Which of the crystals of three elements has the wanted lattice thermal conductivity at 300 K

The question is which of 10 crystals of three elements has a lattice thermal conductivity at 300 K of 59.28 W/(m K), within 2.00 W/(m K). I calculated the lattice thermal conductivity at 300 K with PBEsol in VASP, one candidate at a time. Earlier calculations give the following Debye temperature for the candidates:

| candidate | elastic Debye temperature (K) |
|---|---|
| MgCdTe2 (P3m1) | 165.60 |
| ZnBeS2 (R3m) | 469.05 |
| GaAlP2 (P3m1) | 465.87 |
| Be2SeS (I-42d) | 548.54 |
| Al4SbP3 (P-43m) | 430.70 |
| InTlTe2 (I4/mcm) | 150.70 |
| LiMgSb (P6_3mc) | 250.30 |
| Al3SbP2 (P3m1) | 399.18 |
| MgCd2Se3 (P3m1) | 195.73 |
| Sr2PI (R-3m) | 222.65 |

Among crystals of three elements, the earlier data show Debye temperature and lattice thermal conductivity at 300 K mostly rising together: a higher Debye temperature usually means a higher lattice thermal conductivity at 300 K. The choice of candidates follows that.

1. Starting with InTlTe2, the calculated lattice thermal conductivity at 300 K is 0.46 W/(m K).
2. Too low. Moving to a higher Debye temperature, the next candidate is Be2SeS (548.54 K), which gives 58.06 W/(m K).

This one meets the target of 59.28 W/(m K), so the search ends here after two runs.